**Tuning the volume per atom of Zn2SiSnO6 (R3) through the biaxial strain in the (0001) plane**

To find the biaxial strain in the (0001) plane at which Zn2SiSnO6 (R3) attains a volume per atom of 10.123 Å³, within 0.020 Å³, we performed a series of rigid-ion Morse calculations with LAMMPS 22 Jul 2025. Since runs are possible only at 0, +1, +2 and +3 %, the answer is restricted to these values.

The search started from +2 %, which gives a value of 10.439 Å³. It is known that stretching a crystal usually gives it more volume. As the current result was too high, this pointed to +1 % as the next setting, and the run there gave 10.278 Å³. Drawing a straight line through the last two points suggests that the target is reached at roughly 0.0 %. At the nearest available setting, 0 %, the calculation yields 10.125 Å³. This value lies within the tolerance, so the search was complete after three runs.

The table below lists all of the runs described above in the order in which they were performed.

```
strain (%)  volume per atom (Å³)
2                         10.439
1                         10.278
0                         10.125
```